### Target mean nearest-neighbour distance of NbW3SeS7 (P3m1) and the corresponding strain along [1-100] under uniaxial stress

Calculations with GFN1-xTB in tblite 0.8.0 were used to find the strain along [1-100] under uniaxial stress at which NbW3SeS7 (P3m1) attains a mean nearest-neighbour distance of 2.4319 Å, within 0.0004 Å. Only the values -1, 0, +1 and +2 % can be sampled in the calculations.

A first run was made at 0 % and gave 2.4304 Å. The result up to this point was too low. This, together with the fact that stretching a crystal usually moves its atoms apart, led to +2 % being calculated next, and 2.4321 Å was obtained.

This result is within the tolerance, so the search was concluded. Interpolation between the runs places exactly 2.4319 Å at about +1.76 %.